Our aim is a volume per atom of 12.726 Å³ for Co2Ni3Si10 (R-3m), within 0.005 Å³, by choosing the strain along [0001] under uniaxial stress. We find the right setting through PBEsol calculations done with VASP 6.6.1. Keep in mind that runs are possible at 0, +0.5, +1 and +1.5 % and at no other settings.

At 0 %, the first calculation yields 12.694 Å³.

We know that stretching a crystal usually gives it more volume. With the current value too low, this points to +0.5 % as the next setting, and the run there gives 12.726 Å³.

The result is within the tolerance of the target value, so no further runs are needed. In total the search took two runs.